We look for the pressure that gives Co3NiSi8 (Pm-3m) a volume per atom of 12.15 Å³, within 0.05 Å³, using PBE calculations in VASP. The available runs cover 0, 4, 8, 12 and 16 GPa and nothing in between.

We start at 0 GPa and obtain 12.90 Å³. So far the result is too high, and pressure lowers the volume per atom. That points the search toward 4 GPa, where the value becomes 12.62 Å³.

The last two results, joined by a straight line, suggest about 10.7 GPa. At 12 GPa, the nearest setting on offer, the value is 12.15 Å³. With the target reached within the tolerance, no further runs are needed. In total the search took three runs.